Task: find the biaxial strain in its plane that brings the minimum direct gap of PtSn2Se5S (single layer) to 1.320 eV. The result may deviate by 0.007 eV. We compute with PBEsol in GPAW 26.7.0. The search is limited to the settings 0, +1.5, +3 and +4.5 %.

A run at 0 % comes first. It returns 1.186 eV. An extreme setting was tried first. The value there is too low. Only one direction is left open. Setting +1.5 % is run next. It yields 1.250 eV. From the last two runs, a straight line gives about +3.1 %. We take +3 %, the nearest setting. It returns 1.294 eV. The linear estimate from the last two runs is about +3.9 %. We run the nearest setting, +4.5 %. The result is 1.319 eV. This is within the tolerance. The search ends.

All runs from the steps above are collected below in the order in which they were made.

| strain (%) | minimum direct gap (eV) |
|---|---|
| 0 | 1.186 |
| 1.5 | 1.250 |
| 3 | 1.294 |
| 4.5 | 1.319 |